# A target minimum direct gap among crystals of space group Pnma

Calculations with PBE in Quantum ESPRESSO are made one candidate at a time, to find which of 11 crystals of space group Pnma has a minimum direct gap of 0.5 eV, within 0.1 eV. The structures themselves come from an earlier relaxation with PBEsol.

For every candidate, the mean atomic mass is known in advance, as follows.

```
candidate  mean atomic mass (u)
SrZrO3                       45
TiSO5                        23
PbCO3                        53
CdSeO3                       48
BiSbSe3                     114
BaZrS3                       65
BiSbS3                       85
In2O3                        56
LaScO3                       46
CdBiS2Cl                     84
BiSbTe3                     143
```

Previous results offer a hint for crystals of space group Pnma: where the mean atomic mass is higher, the minimum direct gap is mostly smaller.

1. First up is BaZrS3, with a result of 1.0 eV.
2. Since the value is above the target, CdBiS2Cl follows, its mean atomic mass of 84 u being higher. It returns 2.0 eV.
3. The rule of thumb fails for CdBiS2Cl, whose result moves away from the target. Something besides mean atomic mass matters, so more candidates follow. Since the value is above the target, BiSbSe3 follows, its mean atomic mass of 114 u being higher. It returns 0.9 eV.
4. Above the target, then. Next in line is BiSbTe3, chosen for its higher mean atomic mass of 143 u, and it gives 0.4 eV.

This crystal fits, and the search ends here.